## Finding the biaxial strain in the (0001) plane at which ZnS (P6_3mc) has a desired volume per atom

This study addressed the biaxial strain in the (0001) plane required for a volume per atom of 20.23 Å³ in ZnS (P6_3mc), within 0.05 Å³. The volume per atom was calculated with PET-OMat-S using UPET 0.3.1. Only the settings -1.2, 0, +1.2 and +2.4 % were available for the calculations.

The first run, at +1.2 %, gave 20.56 Å³. The next step followed from the fact that stretching a crystal usually gives it more volume. Given that the value so far was too high, -1.2 % was evaluated and produced 19.86 Å³. A linear estimate from the last two runs placed the target near +0.1 %. The run at 0 %, the closest available setting, yielded 20.21 Å³. This value fell within the tolerance, so the search was concluded after three runs.